This search covers 13 crystals of space group R-3m. We seek a minimum direct gap of 3.786 eV within 0.100 eV. Each candidate is calculated in turn with HSE06 in VASP. The table lists the mean atomic mass of each candidate, which is already known.

```
candidate  mean atomic mass (u)
ScAuS2                       77
YGaN2                        47
GaCuS2                       49
CaHfN2                       62
ScInS2                       56
Cs2Pb2O3                    104
InCuO2                       53
MgHfN2                       58
ScGaN2                       36
NaN3                         16
KN3                          20
GaCuO2                       41
ScAgO2                       46
```

The choice follows a trend from earlier results for crystals of space group R-3m: where the mean atomic mass is higher, the minimum direct gap is mostly smaller. First, CaHfN2: the minimum direct gap is 2.347 eV. Since this is too low, a crystal with a lower mean atomic mass is taken next: GaCuO2, with a mean atomic mass of 41 u, which gives 3.833 eV. It meets the target within the tolerance. The search ends after two runs.